We search 14 crystals of space group Pnnm for an effective electron mass of 0.26 mₑ, within 0.03 mₑ, calculating one candidate after another with PBE in VASP. Earlier calculations give the band gap of each candidate. The table below lists them.

| candidate | band gap (eV) |
|---|---|
| Al2O3 | 3.40 |
| La4N2O3 | 1.75 |
| FeP2 | 0.41 |
| FeS2 | 0.84 |
| Mg3Al2S6 | 3.43 |
| MoP2O8 | 1.16 |
| Al2SiO5 | 4.84 |
| La4S3N2 | 1.18 |
| OsP2 | 0.76 |
| RuAs2 | 0.45 |
| Mg3B2Se6 | 1.31 |
| WP2O8 | 1.74 |
| La4Se3N2 | 1.13 |
| La4Te3N2 | 0.71 |

Among crystals of space group Pnnm, a larger band gap has mostly gone with a smaller effective electron mass in earlier results. That guides which candidate we try.

For La4S3N2, the first candidate, the effective electron mass is 0.94 mₑ. Since that is too high, we choose Mg3Al2S6, with a larger band gap of 3.43 eV, and obtain 0.26 mₑ. This is the crystal we were after, found after two runs.